Tuning the film height of SnAsSe3 (single layer) by strain along the line at right angles to a shortest lattice vector under uniaxial stress

The question here concerns SnAsSe3 (single layer): for what strain along the line at right angles to a shortest lattice vector under uniaxial stress is its film height equal to 3.68 Å, within 0.01 Å? I address it with PBEsol, as implemented in GPAW. Calculations are available only at the following settings: 0, +1.2, +2.4 and +4.8 %.

A first calculation at 0 % yields 3.52 Å. I began at one end of the range of settings, and the result there was too low. All remaining candidates lie on the opposite side, so the second run uses +2.4 %. It gives 3.59 Å.

A straight line through the last two runs reaches the target at about +5.5 %. The nearest available setting is +4.8 %, and there I obtain 3.68 Å. The result falls within the tolerance, and three runs were enough to reach it.